Which shear strain between [010] and [100] gives AlGaInSb3 (Imm2) a band gap of 0.515 eV, within 0.006 eV? We answer this with r2SCAN calculations in VASP 6.6.1. All structures here are relaxed beforehand with PBEsol. The answer has to come from a fixed set of settings, because runs are possible only at 0, +1.5, +3 and +4.5 %.

The first run, at 0 %, gives 0.629 eV. Our first choice is the setting at one end of the range, and the result is too high. Only one side is left to search. We continue with +1.5 %, which gives 0.595 eV. If we draw a straight line through the last two results, it hits the target near +5.0 %. At +4.5 %, the nearest setting, we obtain 0.512 eV. That value lies close enough to the target, 0.515 eV, and we stop after three runs.